At which biaxial strain in the (0001) plane does the volume per atom of MoTeSe (P-6m2) reach 22.3 Å³, within 0.1 Å³? I answer this with rVV10 calculations in the unnamed code. Only the following settings can be used for a run: -4.5, -3, -1.5 and 0 %.

At 0 %, the first calculation yields 23.8 Å³.

So far the result has been too high. Stretching a crystal usually gives it more volume, which is why I chose −3 % for the next run. The result was 22.8 Å³.

A linear estimate from the last two runs puts the target near −4.5 %, so I run at −4.5 %, the closest setting available. It gives 22.3 Å³.

This result is close enough to the target of 22.3 Å³, and I end the search after three runs.